**Finding a crystal with a given transverse speed of sound among crystals with the Heusler structure**

We are looking for a crystal among 14 crystals with the Heusler structure whose transverse speed of sound is 3.06 km/s to within 0.06 km/s. The transverse speed of sound is calculated for one candidate after another, using r2SCAN in GPAW.

We do not need to calculate the mean atomic mass, because it is already known for all candidates, and the table lists it.

```json
[
  {"candidate": "LiRu2W", "mean atomic mass (u)": 98.23},
  {"candidate": "Sc2ZnPd", "mean atomic mass (u)": 65.43},
  {"candidate": "Cs2BrCl", "mean atomic mass (u)": 95.29},
  {"candidate": "CsNa2Sb", "mean atomic mass (u)": 75.16},
  {"candidate": "Li2TlPb", "mean atomic mass (u)": 106.36},
  {"candidate": "Ca2LiIn", "mean atomic mass (u)": 50.48},
  {"candidate": "LiGa2Co", "mean atomic mass (u)": 51.33},
  {"candidate": "LiGa2Ni", "mean atomic mass (u)": 51.27},
  {"candidate": "Ca2LiTl", "mean atomic mass (u)": 72.87},
  {"candidate": "Ca2LiGa", "mean atomic mass (u)": 39.20},
  {"candidate": "LiCrRu2", "mean atomic mass (u)": 65.27},
  {"candidate": "Hf2CoPd", "mean atomic mass (u)": 130.58},
  {"candidate": "NaLi2As", "mean atomic mass (u)": 27.95},
  {"candidate": "LiSc2Rh", "mean atomic mass (u)": 49.94}
]
```

Among crystals with the Heusler structure, earlier results show that the transverse speed of sound is mostly lower when the mean atomic mass is higher. This guided which candidate we tried.

We begin the search with LiRu2W and obtain a transverse speed of sound of 2.77 km/s. That lies below the target, so we move to Cs2BrCl, which has a lower mean atomic mass of 95.29 u. The calculation gives 1.50 km/s. With Cs2BrCl, the value went the wrong way, contrary to what the rule of thumb suggests. Evidently the mean atomic mass alone does not decide the outcome. We carry on. Since we are below the target, we look for a lower mean atomic mass. For Ca2LiGa it is 39.20 u, and the result is 3.09 km/s. This is the crystal we were looking for, so the search ends here after three runs.